Finding the pressure at which GaN (wurtzite) reaches a target c-axis lattice thermal conductivity at 300 K

Sought: the pressure that brings the c-axis lattice thermal conductivity at 300 K of GaN (wurtzite) to 274.22 W/(m K), within 4.00 W/(m K). Each run uses PET-MAD-S 1.6 in UPET 0.3.1. Runs are restricted to 0, 4, 8 and 12 GPa, and the search is confined to these settings.

The search begins at 0 GPa, with a result of 216.06 W/(m K).

The opening run, at the extreme setting, gave a value below the target. That leaves settings on a single side, and 8 GPa came next, with a result of 276.57 W/(m K).

This is within the tolerance. The search is complete after two runs.